Searching crystals of space group R3 for a crystal with a target band gap

The task was to identify, among 9 crystals of space group R3, a crystal with a band gap of 1.05 eV ± 0.09 eV. I calculated candidates one by one using PBE in CP2K.

Known mean atomic mass of the candidates:

```
candidate  mean atomic mass (u)
Al6SbAs4P                 51.19
ZrFe2PbO6                 50.61
GaBi3O6                   79.27
LaSc2FeO6                 38.07
Ir4Si3Ge                 115.72
Ga3Pd4Si                  82.87
Ta3V3GaGe                104.75
La2LuAlO6                 57.58
K6NbSbSe8                 67.56
```

For crystals of space group R3, earlier results show that a higher mean atomic mass mostly goes with a smaller band gap, and I choose the next candidate on that basis. I began with LaSc2FeO6, whose band gap I calculated as 1.36 eV. To bring the value down, I picked ZrFe2PbO6, with a higher mean atomic mass (50.61 u), and got 1.06 eV. With this result inside the tolerance, I have found the crystal, after two runs.